The task is to find the biaxial strain in the (0001) plane at which ZnSiN2 (R3m) has a band gap of 2.23 eV. A result within 0.01 eV counts. We use HSE06@PBE in GPAW. The crystal structures were relaxed beforehand, with PBE+D3(BJ). The answer must come from the settings we can actually run. Those are -1.5, -0.75, 0, +0.75 and +1.5 %, and only those.

We begin with a run at 0 %. It returns 2.17 eV. The value is below the target. With a single point we cannot yet see the direction. We try −0.75 %. The result is 2.23 eV. The result lies within the tolerance. The search is over after two runs.